## Finding the share of Te replaced by Se that gives ZnCu2GeTe4 (I-4) the wanted density

Calculations with the unnamed plane-wave code at the HSE06 level are employed to determine the share of Te replaced by Se at which the density of ZnCu2GeTe4 (I-4) equals 5.44 g/cm³ within 0.02 g/cm³. It should be kept in mind that the available settings are limited to 0, 25, 50, 75 and 100 %.

The search begins at 0 %, where the result is 5.85 g/cm³.

A value that is too high at the very end of the range leaves only the settings on one side to be tried, and the search accordingly moved to 25 %, where the result was 5.78 g/cm³.

Continuing in the same direction, the next run at 75 % returns 5.58 g/cm³.

The last step went in the right direction but not far enough, so the next run is made further on, at 100 %, giving 5.45 g/cm³.

This lies within the tolerance, and the search ended there.